For ZnO (rock salt), I look for the biaxial strain in the (110) plane that brings the density to 6.754 g/cm³, with a tolerance of 0.010 g/cm³. Each run is a PBE calculation in CP2K. The settings at which I am able to carry out runs are -3, -2, -1 and 0 %.

A run at -3 % comes first, and it yields 6.820 g/cm³. My result is too high at this point. Since stretching a crystal usually lowers its density, the next setting should be -1 %. It gives 6.683 g/cm³.

A linear estimate based on the last two runs gives about -2.0 %. Since -2 % is the nearest setting available, I run it and find 6.753 g/cm³. The result is close enough to the target, so I end the search after three runs.